Searching crystals that contain lanthanum for a given shear modulus

We seek, among 10 crystals that contain lanthanum, one with a shear modulus of 7 GPa (tolerance 1 GPa). Candidates are calculated one by one with PET-OMAD-S in UPET 0.3.1. Earlier calculations give the mean nearest-neighbour distance of each candidate, listed below.

| candidate | mean nearest-neighbour distance (Å) |
|---|---|
| La2Al2Au6SiSn (C2/m) | 2.74 |
| CaLa (P4/mmm) | 3.60 |
| K3LaY2Te6 (C2/m) | 3.18 |
| LaSn3 (Cu3Au type) | 3.35 |
| LaPd2Pb (P4/mmm) | 3.05 |
| LaY3Se4 (Pm-3m) | 2.89 |
| KLaO2 (R-3m) | 2.56 |
| La3Lu4ScS12 (Pm) | 2.64 |
| RbLaSe2 (R-3m) | 3.13 |
| La4PN3 (Pm-3m) | 2.75 |

Earlier results suggest that, for crystals that contain lanthanum, a larger mean nearest-neighbour distance usually comes with a lower shear modulus, so we choose accordingly. The first candidate is La4PN3. Its shear modulus comes out at 48 GPa. Since the value exceeds the target, we choose a larger mean nearest-neighbour distance: LaSn3 (3.35 Å), which gives 17 GPa. Linearly, the target corresponds to a mean nearest-neighbour distance of about 3.54 Å. Among the remaining crystals, CaLa, with 3.60 Å, is nearest. It gives 6 GPa. That matches the target within the tolerance, and the search is complete after three runs.